This search goes through 10 crystals that contain selenium to find one with a minimum direct gap of 1.04 eV, within 0.09 eV. The minimum direct gap is calculated with GLLB-SC in GPAW, one candidate at a time. One detail to keep in mind is that the crystal structures were relaxed with PBE before these calculations were made.

To guide the choice, the table below gives the known mean atomic mass for every candidate.

```
candidate,structure,mean atomic mass (u)
ZnCdPb6Se8,P2/m,128
ZrPbSeO2,P4mm,82
SnPbSeS,R3m,109
AgBiSe2,R-3m,119
Cd2TeSe,R3m,108
Zn3Te2Se,P3m1,88
GeSe2,I-42d,77
Sn2PbTe2Se,P2_1/m,130
ZnCd3Se3S,Pm,84
Zn2Pb4Te5Se,Pm,140
```

Here a trend helps: among crystals that contain selenium, a higher mean atomic mass mostly goes with a smaller minimum direct gap, according to earlier results. This guides which candidate to try next.

As a first try, SnPbSeS gives 0.44 eV. Because the result is too low, we choose Zn3Te2Se, whose mean atomic mass of 88 u is lower. Its result is 1.09 eV. That value is close enough to the target of 1.04 eV, and this crystal is the one the search was after. It took two runs.